### Search among crystals of space group R-3 for a crystal with the wanted band gap

Aim: find among 10 crystals of space group R-3 one whose band gap is 5.525 eV, within 0.100 eV. Candidates are run one by one with B3LYP in VASP. The crystal structures had been relaxed beforehand with PBEsol.

Known values of mean atomic mass for all candidates:

| candidate | mean atomic mass (u) |
|---|---|
| Al2O3 | 20.39 |
| ScGaO3 | 32.54 |
| CoPtF6 | 46.00 |
| ZnPtF6 | 46.81 |
| ZnSnO3 | 46.42 |
| NaLiN2O6 | 15.39 |
| MgTiO3 | 24.03 |
| MgTiBi2O6 | 58.61 |
| CaCdC2O6 | 27.25 |
| NiPtF6 | 45.97 |

As a guide: in earlier results for crystals of space group R-3, a higher mean atomic mass usually came with a smaller band gap. The first candidate is CoPtF6, and its band gap comes out as 3.162 eV. Since that is too low, MgTiO3 is run next for its lower mean atomic mass (24.03 u). It gives 5.473 eV. This is the crystal we were looking for, so the search stops here.